Locating the share of Ga replaced by In that yields a desired lattice parameter a for GaN (wurtzite)

At which share of Ga replaced by In does the lattice parameter a of GaN (wurtzite) reach 3.4067 Å, within 0.0200 Å? We answer this with r2SCAN+D3(BJ) calculations in the unnamed plane-wave code. Calculations are available only at 0, 12.5, 50, 75 and 100 %.

We start at 0 % and obtain 3.1739 Å.

The opening run at the edge of the range produced a value that is too low. With one side excluded, the search continues at 12.5 %, which yields 3.2203 Å.

The last step went in the right direction but not far enough, so 75 % is next. It gives 3.4428 Å.

The target lies between the results at 12.5 % and 75 %, so 50 % is next. It gives 3.3472 Å.

The target of 3.4067 Å lies between the results for the neighbouring settings 50 % and 75 %, but neither is within the tolerance. The closest is 75 %, with 3.4428 Å. Linear interpolation between the two places the target at about 66 %.